Which of 16 crystals that contain tungsten has a volume per atom of 10.0 Å³, within 0.2 Å³? To answer this, candidates are calculated one after another with PET-OMAD-S in UPET.

Each candidate's mean atomic mass is known in advance and is given in the following table.

```
candidate          mean atomic mass (u)
PtW2Si3 (Cm)                        108
W2MoN3 (P3m1)                        84
WSeO6 (P4/mmm)                       45
Ta3WO8 (Cmmm)                        71
CsRbW4N12 (F-43m)                    62
TaWMo3As5 (P3m1)                    103
Li4WO4 (I4/m)                        31
WTeO6 (R-3)                          51
W3MoO12 (Cm)                         52
TaW2CN2 (Amm2)                       98
TaW3O8 (P2/m)                        72
NbRe2WP4 (Pmm2)                      97
WBiAs (Pmn2_1)                      156
TiCuPtW (P4mm)                      123
W2Si3Ge (Cm)                         87
VWAsC (R3m)                          80
```

The next candidate was chosen using a trend from earlier results for crystals that contain tungsten: a higher mean atomic mass mostly goes with a larger volume per atom.

We start with CsRbW4N12, which gives a volume per atom of 16.2 Å³. Too high, so a crystal with a lower mean atomic mass is tried: Li4WO4, at 31 u, which gives 10.0 Å³. This is within the tolerance, and the search ended after two runs with this crystal.